The task is to find, among 8 crystals that contain gallium, a crystal whose band gap is 1.602 eV to within 0.060 eV. The band gap is computed with r2SCAN in VASP 6.6.1, one crystal after another. Each crystal structure was first relaxed with PBEsol, and the calculations started from these geometries. As a guide we use the mean atomic mass, known for all candidates and listed below.

| candidate | mean atomic mass (u) |
|---|---|
| AlGaInBiSb4 (I-4) | 113 |
| Al5Ga3In2Sb10 (Pm) | 90 |
| GaInBi2 (P3m1) | 151 |
| Ga5CuSe8 (P-42m) | 75 |
| GaIn3As2P2 (P3m1) | 78 |
| Mn3GaCo3Ge (P4mm) | 60 |
| Al3GaAs3P (Pm) | 51 |
| GaAlN2 (P-4m2) | 31 |

Earlier results for crystals that contain gallium show that those with a higher mean atomic mass mostly have a smaller band gap. We use this to decide which candidate to try next.

1. We start with AlGaInBiSb4 and obtain 0.000 eV.
2. As the value falls short of the target, the next candidate is chosen with a lower mean atomic mass. This is Mn3GaCo3Ge (60 u), which yields 0.000 eV.
3. With the value too low, the next choice is GaAlN2, which has a lower mean atomic mass of 31 u and gives 3.355 eV.
4. The linear estimate through the last two points is a mean atomic mass of about 46 u. We calculate Al3GaAs3P, whose mean atomic mass of 51 u is closest, and get 1.621 eV.

The search ends here, since this is the crystal we wanted.